Which biaxial strain in its plane brings the ionisation energy of WSe2 (single layer) to 5.191 eV, within 0.007 eV, can be answered with PBE calculations in VASP, and that is what was done here. Runs are only possible at 0, +1, +2 and +3 %, so the answer has to come from one of those settings.

A first calculation at 0 % comes out at 5.093 eV. The first run used the setting at the very end of the range, and its result was too low, so the search continued with the settings on the only side left, beginning with +2 %. It gave 5.189 eV. The result is within the tolerance, which ends the search after two runs.